Among 8 films that contain selenium, I looked for one with an electron affinity of 3.682 eV, within 0.030 eV, calculating the electron affinity with PBEsol+D3(BJ) in VASP for one candidate at a time. The crystal structures had been relaxed beforehand with PBE. The following table gives the band gap of the candidates, taken from earlier calculations.

```
candidate          crystal structure    film  band gap (eV)
Ca2TeSe(11-20)                  R-3m   8.7 Å            1.8
Mg6Te2SeS3(10-10)               P31m  12.8 Å            2.5
Hg5Te3Se2(11-20)                 R3m   9.2 Å            0.6
Zn2SeS(10-10)                 P6_3mc  10.3 Å            1.5
MgZnSe2(11-20)                  P3m1   8.3 Å            2.3
Ga2SeS2(100)                    Imm2   3.7 Å            2.4
Cd2SeS(11-20)                   P3m1   8.6 Å            1.6
MgHg2Te2Se(100)                I-4m2   4.6 Å            1.2
```

For films that contain selenium, earlier results indicate that the electron affinity is mostly smaller where the band gap is larger. The choice of candidates followed this.

The first calculation, for Mg6Te2SeS3(10-10), gave 3.521 eV.

The result being too low, the next candidate was MgZnSe2(11-20), which has a smaller band gap (2.3 eV). It gave 3.775 eV.

The last two results, taken on a straight line, point to a band gap of about 2.4 eV. With 2.4 eV, Ga2SeS2(100) comes nearest of the remaining candidates, and its result was 3.665 eV.

At 3.665 eV, Ga2SeS2(100) meets the target of 3.682 eV, and no further runs were needed after three runs.